### Target mean nearest-neighbour distance for Al3InP4 (I-42m): search over share of P replaced by As

At which share of P replaced by As does the mean nearest-neighbour distance of Al3InP4 (I-42m) come to 2.4553 Å, within 0.0100 Å? Calculations with PET-OMAD-S in UPET 0.3.1 are used to answer this. Calculations are available only at the following settings: 0, 25, 50, 75 and 100 %.

The first run, at 100 %, gives 2.4778 Å. The first run used the extreme setting at one end of the available range, and its value was already too high. Only settings on one side of it could therefore bring the value down, and the next run used 50 %, which gave 2.4119 Å. The linear estimate from the last two runs is about 83 %. The run is made at 75 %, the nearest available setting, and gives 2.4271 Å. The search ends without a match. The settings 75 % and 100 % are adjacent, and their results bracket the target of 2.4553 Å, yet both fall outside the tolerance. The closest result, 2.4778 Å, belongs to 100 %. A straight line between the two results meets the target at approximately 89 %.